The question addressed is at which pressure the lattice parameter a of Al4C3 (R-3m) reaches 3.36 Å, within 0.01 Å. This is answered by PET-OMat-S calculations in UPET. The choice of setting is confined to 0, 2, 4 and 8 GPa, as runs cannot be performed anywhere else.

A first run was made at 4 GPa, giving 3.33 Å.

Because pressure usually shortens the lattice parameters, a value that is too low indicates on which side the next setting should lie. The run is therefore made with 0 GPa. It gives 3.36 Å.

The value is accepted, since it falls within the tolerance of the target. The search ends after two runs.